Goal: a volume per atom of 26.20 Å³ ± 0.10 Å³ for LiI (rock salt), by varying the pressure. Calculations: r2SCAN, GPAW 26.7.0. The calculations can be run at 0, 1, 2 and 3 GPa and at no other setting.

Start at 3 GPa, which gives 24.55 Å³.

Pressure lowers the volume per atom. With the value too low, the search moves to 1 GPa, which gives 26.26 Å³.

This is within the tolerance of the target, so the search ends.